Search over pressure for Mn2CoNi (Pmmm). Goal: lattice parameter b = 3.487 Å within 0.002 Å. Runs: PBEsol, SIESTA 5.4.2. Runs are available only at 0, 4, 8 and 12 GPa.

Run 1, at 4 GPa: 3.499 Å. Value so far is too high. Since pressure usually shortens the lattice parameters, the next setting is 8 GPa, which gives 3.488 Å. This is within the tolerance around the target of 3.487 Å, so the search ends here after two runs.